**Finding a crystal with a chosen Young's modulus among crystals that contain nitrogen**

Which of these 10 crystals that contain nitrogen has a Young's modulus of 346.34 GPa, within 10.00 GPa? We find out by running MACE-MPA-0 in MACE 0.3.16 on one candidate at a time.

Earlier calculations tell us the formation energy of all the candidates. Let us write them down.

```
candidate	formation energy (eV/atom)
NbSiN2 (P3m1)	-0.79
Sc6InN7 (C2/m)	-1.64
TiNbN2 (P3m1)	-1.14
Zr2W3N5 (R-3m)	-0.67
Zr3CN2 (P-3m1)	-1.50
ZrMoN2 (P4/mmm)	-0.97
HfTaN (P4/nmm)	-0.81
Sc3AlN4 (Pmmm)	-1.70
ScAlAsN (P3m1)	-1.04
Ge2N2O (Imm2)	-0.61
```

We lean on a trend from earlier results. In crystals that contain nitrogen, the ones with a higher formation energy mostly show a lower Young's modulus, and that tells us where to look.

We start with NbSiN2, and its Young's modulus comes out at 265.92 GPa. The result is below the target, so we go for a lower formation energy. With ScAlAsN, at -1.04 eV/atom, we get 49.76 GPa. For ScAlAsN, the value drifts away from the target, which tells us formation energy is not the only thing that counts. We carry on with the search. Since we're below the target, we try Sc3AlN4, with its lower formation energy of -1.70 eV/atom. It gives 360.91 GPa. We take a linear estimate through the last two results: a formation energy of about -1.67 eV/atom. The best match left is Sc6InN7, at -1.64 eV/atom, which gives 344.37 GPa. So this is the crystal we are looking for, and we stop after four runs.